## Pressure needed for a given minimum direct gap in CuBSe2 (I-42d)

Calculations with DD-RSH-CAM, run in VASP 6.6.1, were used to find the pressure that brings the minimum direct gap of CuBSe2 (I-42d) to 2.452 eV, allowing a deviation of 0.020 eV. All structures were first relaxed with HSE06, and the properties were then calculated on those geometries. For this question the available runs cover 0, 3, 6 and 12 GPa only.

The search begins at 3 GPa, where the result is 2.529 eV. Since the result is too high and one run cannot indicate the direction, 0 GPa is tried next, with the result 2.626 eV. By a linear estimate from the last two runs, the target should lie near 5.4 GPa. Using the closest available setting, 6 GPa, gives 2.440 eV. This result lies within the tolerance, and the search ends.

The table that follows lists each of these runs in turn, in the order they were made.

```json
[
  {"pressure (GPa)": 3, "minimum direct gap (eV)": 2.529},
  {"pressure (GPa)": 0, "minimum direct gap (eV)": 2.626},
  {"pressure (GPa)": 6, "minimum direct gap (eV)": 2.440}
]
```